Setting the density of FeCoNi2 (R3m) through the pressure

Take FeCoNi2 (R3m). We change its pressure until the density is 8.63 g/cm³, within 0.02 g/cm³. The calculations are EAM, done in LAMMPS 22 Jul 2025. There are runs at 0, 1.5, 3 and 6 GPa. Those are the only settings we can use.

At 0 GPa, the first run gives 8.54 g/cm³. The value came out too low. What we know is that pressure raises the density. So 3 GPa is the sensible next step. It gives 8.72 g/cm³. Draw a straight line through the last two runs. It hits the target at about 1.5 GPa. The nearest setting we can use is 1.5 GPa, and it gives 8.63 g/cm³. This is close enough to 8.63 g/cm³. We are done, after three runs.